This section identifies which of 9 crystals of space group R3m that contain arsenic reaches a volume per atom of 18.4 Å³ to within 0.4 Å³. Each candidate is calculated in turn with PET-OMAD-S in UPET. The candidates and their known mean atomic mass are as follows.

```
candidate    mean atomic mass (u)
Tl3AsSe3                    132.1
Al4GaAs4P                    50.8
AlBAs2                       46.9
AlIn4Sb2As3                  95.5
BeGeAs2                      57.9
In7As5P2                     88.6
Al2Ga2InAs5                  68.3
AlTlAsP                      84.3
In4SbAs2P                    95.2
```

Earlier results for crystals of space group R3m that contain arsenic link a higher mean atomic mass to a larger volume per atom in most cases, and the candidates are chosen accordingly.

We start with AlIn4Sb2As3, which gives 29.6 Å³. The value is too high. We therefore turn to AlBAs2, whose mean atomic mass is lower at 46.9 u, and obtain 18.2 Å³. This matches the target of 18.4 Å³, so the search ends with this crystal.